So, for CoNiTe2 (P-3m1), we're looking for the pressure where the density of states near the Fermi level comes out at 0.78 states/eV per atom, within 0.01 states/eV per atom. Each run is an LDA calculation in Quantum ESPRESSO. Before any of these calculations, the crystal structures had been relaxed with PBE, which is another method. Here the choice is fixed in advance: a run is possible at 0, 5, 10 and 20 GPa and at no other setting.

At 5 GPa, the first calculation comes out at 0.75 states/eV per atom. This falls short of the target. One result alone doesn't tell us which way to go, so a second run at 10 GPa follows and gives 0.71 states/eV per atom. Drawing a straight line through these two points, the target falls at roughly 1.2 GPa. We go to 0 GPa, the closest setting we can use, and get 0.80 states/eV per atom. Between 0 GPa and 5 GPa the result crosses 0.78 states/eV per atom, but those are neighbouring settings and neither lands within the tolerance. We stop here. The best we have is 0 GPa, giving 0.80 states/eV per atom, and a linear estimate puts the crossing at about 2.0 GPa.